**Exercise: adjusting the biaxial strain in the (001) plane to set the electronic permittivity of AuBr (P4_2/ncm)**

We look for the biaxial strain in the (001) plane that brings the electronic permittivity of AuBr (P4_2/ncm) to 6.22, with a tolerance of 0.03, using PBE+D3(BJ) calculations in Quantum ESPRESSO. Calculations can only be run at the following settings: -1.6, -0.8, 0, +0.8 and +1.6 %.

A first run at 0 % yields 6.33.

This is too high. With only one run it is not clear which way to go, so a second run is made at -1.6 %. It gives 6.63.

A linear estimate from the last two runs puts the target at about +0.59 %. The nearest setting we can use is +0.8 %, giving 6.20.

With 6.20 at +0.8 %, the target is met, after three runs in all.